I want to know at which biaxial strain in the (001) plane the in-plane stress of ZrHf2RuN4 (Pmmm) reaches 5.30 GPa, within 0.70 GPa. I answer this with PET-MAD-S 1.6 calculations in UPET. The available runs cover -1.6, -0.8, +0.8 and +1.6 % and nothing in between.

The run at −1.6 % comes out at −7.09 GPa.

At this point the value was too low, and it is known that more stretching needs more tensile stress. Following that, I tried −0.8 %, which gave −3.49 GPa.

A straight line through the last two runs reaches the target at about +1.15 %. The nearest setting available is +0.8 %, which gives 3.40 GPa.

The linear estimate from the last two points is +1.24 %. I take +1.6 % as the nearest available setting. It gives 6.73 GPa.

The search ends without a match. The target, 5.30 GPa, falls between the results for the neighbouring settings +0.8 % and +1.6 %, and neither of them is close enough. I list +1.6 % as the nearest, with 6.73 GPa. Interpolating linearly between the two, I would expect the target at about +1.26 %.